For Nb4CN3 (Imm2), the mean nearest-neighbour distance is to be brought to 2.250 Å, within 0.001 Å, by choosing the strain along [010] under uniaxial stress. Calculations with MACE-MPA-0 in MACE 0.3.16 at different settings settle the question. Here the available settings are 0, +1.2, +2.4 and +3.6 %, and results exist for no others.

At 0 %, the first run gives a value of 2.235 Å. We know that stretching a crystal usually moves its atoms apart. With the value so far too low, this tells us to continue with +1.2 %, and that run yields 2.242 Å. Drawing a straight line through the last two results, we expect the target near +2.6 %. We therefore run at +2.4 %, the closest available setting, and obtain 2.249 Å. This meets the target of 2.250 Å within the tolerance, which ends the search.

Taken together, the runs described so far are these, listed in the order in which they were performed:

```
strain (%)  mean nearest-neighbour distance (Å)
0                                         2.235
1.2                                       2.242
2.4                                       2.249
```